Volume per atom of CaZr3Pb2O9 (Amm2) versus strain along [010] under uniaxial stress: search for a target value

Target: a volume per atom of 15.21 Å³ for CaZr3Pb2O9 (Amm2), within 0.01 Å³. The strain along [010] under uniaxial stress is varied, and each run is calculated with MACE-MPA-0 in MACE 0.3.16. Results can be obtained for -2, -1, 0, +1 and +2 %, but not for intermediate or other settings.

We start at 0 % and obtain 15.10 Å³. The result so far is too low. The search continues on the side indicated by the fact that stretching a crystal usually gives it more volume, with +1 % giving 15.16 Å³. A straight line through the last two runs reaches the target at about +1.8 %. The nearest available setting, +2 %, gives 15.21 Å³. This satisfies the target within tolerance, and the search ends.